Tuning the mean nearest-neighbour distance of ZnPt (P4/mmm) through the pressure

To find the pressure that gives ZnPt (P4/mmm) a mean nearest-neighbour distance of 2.667 Å (within 0.003 Å), I ran SIESTA with PBE at several settings. Keep in mind that the settings are limited to 0, 3, 6, 9 and 12 GPa.

First I tried 0 GPa. The result was 2.693 Å. We are too high at this point. It is known that pressure usually brings the atoms closer together. That points to 6 GPa, which gives 2.665 Å.

This lies within the tolerance of the target. The search took two runs. Between the runs, an interpolation puts exactly 2.667 Å near 5.57 GPa.